Among 13 crystals that contain aluminium, I am looking for one with a band gap of 2.63 eV, within 0.10 eV. I calculate the band gap one candidate at a time with r2SCAN in VASP. Earlier calculations already provide the mean nearest-neighbour distance of each candidate. I list these values here.

```
candidate            mean nearest-neighbour distance (Å)
Al3Ga2P4N (Imm2)                                  2.2042
AlTlCl4 (I4/mcm)                                  2.5075
Al3Ga2InSb6 (P1)                                  2.6742
Al2Ga5As4P3 (R3m)                                 2.3982
ScAlGa2N4 (P3m1)                                  1.9493
AlCu2Pt (R3m)                                     2.4950
Al2Ga3BN6 (P3m1)                                  1.8249
Al2RhRu (P4/mmm)                                  2.5777
AlGaIn2Te3Se (Immm)                               2.8730
ScAl3N4 (Pm-3m)                                   2.0950
AlCdNO (Pmc2_1)                                   1.9222
NbAlCo2 (P4/mmm)                                  2.5000
NbAl6W (P4/mmm)                                   2.6991
```

Earlier results for crystals that contain aluminium show that those with a larger mean nearest-neighbour distance mostly have a smaller band gap, and I used this to guide my choice.

First I calculated Al2Ga5As4P3, and the band gap is 1.50 eV.

The value is too low. So the next pick is ScAl3N4, whose mean nearest-neighbour distance is smaller, at 2.0950 Å. It gives 2.58 eV.

This is the crystal I was looking for, so the search ends after two runs.